# Screening crystals that contain tantalum for a target density

The question was which of 8 crystals that contain tantalum had a density of 5.88 g/cm³, within 0.30 g/cm³. The density was calculated for one candidate at a time with r2SCAN in VASP. The mean atomic mass was already known for each candidate and is listed below.

| candidate | mean atomic mass (u) |
|---|---|
| LiTaO3 (C2/m) | 47 |
| Ta2CS (P6_3/mmc) | 101 |
| Ti2TaSiC4 (P3m1) | 44 |
| TaMoC2 (P-6m2) | 75 |
| LuYTaNbO8 (P2) | 55 |
| HfTa (P-3m1) | 180 |
| Ta3WC4 (Cmmm) | 97 |
| TiTaSi2 (P2_1/m) | 71 |

The search was guided by a trend seen earlier for crystals that contain tantalum: where the mean atomic mass was higher, the density was mostly higher as well.

The first candidate was TiTaSi2, whose density came out as 7.92 g/cm³.

Since the value exceeded the target, the next candidate was Ti2TaSiC4, with a lower mean atomic mass of 44 u. Its result was 5.77 g/cm³.

The crystal therefore met the requirement, and the search stopped here.